Finding the right pressure for a chosen density in VMoSi3Ge (Amm2)

At which pressure does the density of VMoSi3Ge (Amm2) reach 6.32 g/cm³, give or take 0.01 g/cm³? Calculations with r2SCAN in GPAW can answer that. The possible settings are 0, 1.5, 3 and 4.5 GPa. Runs at other values are not an option.

We start at 0 GPa and get 6.22 g/cm³. The value so far is too low. Since pressure raises the density, the next setting to try is 1.5 GPa, which gives 6.27 g/cm³.

A linear estimate from the last two runs points to about 3.0 GPa. The nearest setting we can use is 3 GPa, and it gives 6.32 g/cm³. So 3 GPa is the answer, giving 6.32 g/cm³ against a target of 6.32 g/cm³. It took three runs in all.